Calculations (r2SCAN, VASP 6.6.1) are used to find at which pressure the mean nearest-neighbour distance of FePd (P4/mmm) equals 2.6629 Å, to within 0.0020 Å. Calculations can be carried out at 0, 2.5, 5, 7.5 and 10 GPa and at no other settings.

Run 1, at 10 GPa: 2.6327 Å. Because pressure usually brings the atoms closer together, and the value obtained so far is too low, the search was moved to 7.5 GPa. This run gave 2.6424 Å. A straight line through the last two runs reaches the target at about 2.2 GPa. The nearest available setting, 2.5 GPa, gives 2.6635 Å. This falls within the tolerance, so no further settings were tried.